## A search over the pressure for a desired minimum direct gap in ScBO3 (R-3c)

The aim is to determine the pressure at which the minimum direct gap of ScBO3 (R-3c) reaches 3.978 eV to within 0.007 eV. The question is addressed through calculations with LDA in GPAW 26.7.0. Structural relaxation had been carried out beforehand with PBE, and the resulting structures were used without further change. Runs were possible at 0, 1.5, 3 and 6 GPa only, and the discussion below is confined to these settings.

The first calculation, at 0 GPa, gives 3.919 eV. An extreme setting was chosen for the first run, and the result falls short of the target. Consequently the search is confined to one side of the range. The next run, at 1.5 GPa, returns 3.957 eV. Drawing a straight line through the two most recent results, the target would be met at approximately 2.3 GPa. The calculation is therefore made at 3 GPa, the nearest available setting, and gives 3.992 eV. It follows that none of the available settings satisfies the criterion. The target of 3.978 eV lies between the values obtained at 1.5 GPa and 3 GPa, two neighbouring settings, but each deviates by more than the tolerance. The smaller deviation belongs to 3 GPa, at 3.992 eV. By linear interpolation, the target would be reached at approximately 2.4 GPa.